The task is to find the biaxial strain in the (001) plane at which the in-plane stress of Li2TaNbO6 (C2) reaches 3.103 GPa, within 0.300 GPa. SevenNet-0 calculations in SevenNet provide the answer. The setup permits calculations at -1.5, -0.75, +0.75 and +1.5 % and at no other settings.

At -1.5 %, the first run yields -3.253 GPa.
The current result is too low, and more stretching needs more tensile stress. The search therefore tries +0.75 % next and obtains 1.530 GPa.
The straight line through the two latest runs hits the target at about +1.49 %. We take +1.5 %, the nearest setting, and obtain 2.974 GPa.
This lies within the tolerance around the target of 3.103 GPa, so the search stops after three runs.